Which of 11 crystals that contain nitrogen has a density of 11.07 g/cm³, within 0.40 g/cm³? The density is calculated with PBE in CP2K 2026.2, one candidate at a time.

Each candidate's mean atomic mass is given below. It does not need to be calculated:

| candidate | mean atomic mass (u) |
|---|---|
| TiTa2NbN4 (P2/m) | 70 |
| HfWCN (P3m1) | 97 |
| Ti4Ru2C3N3 (Pm) | 39 |
| LaNiBN (P4/nmm) | 56 |
| Mg2SiSnN4 (I-4) | 31 |
| KNaPbPN (Pmm2) | 63 |
| GaInAsN (P3m1) | 68 |
| Sc3BN4 (P3m1) | 25 |
| Hf4NbN5 (I4/mmm) | 88 |
| Nb3CN2 (R32) | 53 |
| ZrHfN2 (Cm) | 74 |

Among crystals that contain nitrogen, earlier results show that a higher mean atomic mass mostly goes with a higher density. We use this to choose the next candidate.

Starting with Nb3CN2, the result is 7.93 g/cm³. That is too low, so the next candidate should have a higher mean atomic mass: TiTa2NbN4, with 70 u. It gives 11.06 g/cm³. Since the result lies within the tolerance, the search is over and this crystal is the one sought.